The task is to find the biaxial strain in the (001) plane at which In3As2P (Pmm2) has a volume per atom of 28.029 Å³, to within 0.050 Å³. The calculations use r2SCAN in the unnamed code. For this question, results exist at -2, -1, 0, +1 and +2 % only.

Run one is made at -1 %. It gives 27.287 Å³. The value so far is too low. Since stretching a crystal usually gives it more volume, the next setting to try is +1 %, which gives 27.787 Å³. A straight line through the last two runs reaches the target at about +2.0 %. The nearest available setting is +2 %, which gives 28.019 Å³. That result is close enough to the target of 28.029 Å³, and no further runs are needed.